Target: an ionisation energy of 8.1 eV, within 0.1 eV. Candidates: 8 films that contain silicon. Method: MS2 in GPAW 26.7.0, one candidate per run. Structures come from a prior relaxation with PBEsol. Earlier calculations give the band gap of each candidate:

```
candidate        crystal structure              film  band gap (eV)
SiGe(11-20)                   R-3m   7.9 Å, H-capped           1.58
Si2GeC(11-20)                 P3m1             6.8 Å           0.28
SiO2(100)                   rutile            10.5 Å           5.26
SiGe3(11-20)                  P3m1   5.9 Å, H-capped           2.36
Cs2SiF6(110)                 Fm-3m             9.4 Å           7.01
SiC(10-10)                wurtzite  13.3 Å, H-capped           2.96
Si4GeC(11-20)                 P3m1             3.6 Å           0.72
CsRbSiI5Br(010)               Imm2             7.9 Å           1.15
```

The choice draws on earlier results for films that contain silicon: there, a larger band gap usually comes with a higher ionisation energy.

The search starts with Si2GeC(11-20), which gives 4.6 eV.

Below the target. Next is Cs2SiF6(110), whose band gap is larger at 7.01 eV, giving 8.1 eV.

This is the crystal the search was looking for.